Candidates from a set of 8 crystals of space group P-3m1 that contain oxygen are calculated one at a time with WC in PySCF, until one shows a band gap of 0.5 eV within 0.1 eV. All crystal structures are relaxed beforehand with PBE.

Each candidate's mean atomic mass, known in advance, appears in the table below.

```
candidate  mean atomic mass (u)
Zr2GeO6                      39
Zr2HfO6                      51
AlInCu2O4                    42
La2O3                        65
AlGaCu2O4                    36
Zr2NbO6                      41
ScAlCu2O4                    33
Lu2O3                        80
```

Among crystals of space group P-3m1 that contain oxygen, a higher mean atomic mass mostly goes with a larger band gap in earlier results. We use this trend to choose the next candidate.

Starting with Zr2NbO6, we find a band gap of 0.0 eV. Being below the target, this points to a crystal with a higher mean atomic mass, and Zr2HfO6, at 51 u, yields 3.4 eV. The straight line through the last two results meets the target at a mean atomic mass of about 42 u, so AlInCu2O4, with 42 u, comes next. It gives 0.5 eV. The result identifies this crystal as the one sought.